I want to find which of the 15 films that contain phosphorus reaches an electron affinity of 5.003 eV, within 0.040 eV. To answer this I calculate one candidate at a time with LDA in CP2K. Before these calculations, all structures had been relaxed with PBE.

From earlier calculations I already have the band gap of every candidate. They are listed here.

| candidate | crystal structure | film | band gap (eV) |
|---|---|---|---|
| Sc5PN4(001) | I4/m | 4.8 Å | 0.432 |
| Ga6Sb3AsP2(10-10) | P31m | 12.5 Å | 0.498 |
| Ga5As3P2(11-20) | R3m | 6.0 Å | 0.358 |
| BP(10-10) | wurtzite | 13.8 Å | 0.506 |
| Al3SbAsP(11-20) | P3m1 | 4.1 Å | 1.873 |
| GaAlP2(11-20) | P3m1 | 5.8 Å | 1.087 |
| In2PN(110) | – | 8 Å, N at the surface | 0.183 |
| Al3InP4(11-20) | P3m1 | 9.9 Å | 1.561 |
| Ga3As2P(010) | Imm2 | 6.0 Å | 0.402 |
| Ga6As5P(010) | Cm | 6.1 Å | 0.335 |
| Al4As3P(010) | Cm | 10.0 Å | 0.846 |
| InP(110) | – | 8 Å, P at the surface | 1.099 |
| In5AsP4(100) | I-4m2 | 4.2 Å | 1.618 |
| Ga2In3As4P(100) | Imm2 | 8.4 Å | 0.787 |
| AlTlAsP(010) | Pm | 18.7 Å | 0.499 |

Earlier results for films that contain phosphorus show that those with a larger band gap mostly have a smaller electron affinity. This relation guides the choice among the candidates.

First run: In5AsP4(100), giving 3.842 eV. The value lies below the target, which points to a smaller band gap. The next candidate is In2PN(110), with 0.183 eV, and it yields 5.010 eV. This is the crystal I was looking for, so the search ends here.